# The effective electron mass of crystals that contain cadmium and the search for a target value

We want to find which of 8 crystals that contain cadmium has an effective electron mass of 0.088 mₑ, within 0.009 mₑ. We calculate the effective electron mass for one candidate at a time with PBE in GPAW. The calculations use crystal structures that we relax beforehand with PBEsol. From earlier calculations, I already know the minimum direct gap of every candidate:

```
candidate,minimum direct gap (eV)
MgZn2CdTe4 (Pm),1.287
MgCd3TeSe3 (P3m1),0.720
Ga2CdO4 (R3m),1.550
Zn3CdSiSnO8 (R3m),1.162
CsCdF3 (cubic perovskite),4.580
TiCd2SnO6 (R3),2.402
BeCd3Se2S2 (P3m1),0.959
ZnAl4CdO8 (F-43m),3.273
```

Earlier results show a trend for crystals that contain cadmium. When their minimum direct gap is larger, their effective electron mass is mostly larger as well, so I let this guide the choice.

1. We begin the search with TiCd2SnO6. Its effective electron mass comes out as 0.337 mₑ.
2. To bring the result down, we look for a crystal with a smaller minimum direct gap. MgCd3TeSe3, at 0.720 eV, gives 0.089 mₑ.

This matches 0.088 mₑ within the tolerance, so the search ends here after two runs.